The search covers 9 films that contain oxygen, with the aim of finding an electron affinity of 3.784 eV (tolerance 0.100 eV). Candidates were calculated one after another with HSE03 in VASP. All crystal structures were relaxed beforehand with r2SCAN. The table below lists the band gap of each candidate as known from earlier calculations.

| candidate | crystal structure | film | band gap (eV) |
|---|---|---|---|
| MgZnO2(11-20) | R3m | 4.8 Å | 3.31 |
| Zn2AgBO4(100) | I-42m | 7.1 Å | 1.86 |
| NbInO4(001) | P2/c | 10.3 Å | 3.88 |
| BiVO4(001) | I4_1/a | 8.7 Å | 2.87 |
| TiSiO4(010) | Cmmm | 12.6 Å | 2.31 |
| ScOF(010) | P2_1/c | 5.1 Å | 3.30 |
| HfGeN2O(010) | Cc | 12.3 Å | 2.71 |
| ZrHfTi2O8(100) | Imm2 | 10.1 Å | 3.00 |
| ZnO(110) | rock salt | 4.5 Å | 0.17 |

The choice of candidates relied on earlier results for films that contain oxygen, in which the electron affinity is mostly smaller where the band gap is larger.

Starting with TiSiO4(010), the electron affinity comes out as 6.216 eV. To lower the result, a candidate with a larger band gap was selected: NbInO4(001), with 3.88 eV. It gives 3.771 eV. The result matches the target of 3.784 eV within the tolerance, so this is the crystal sought.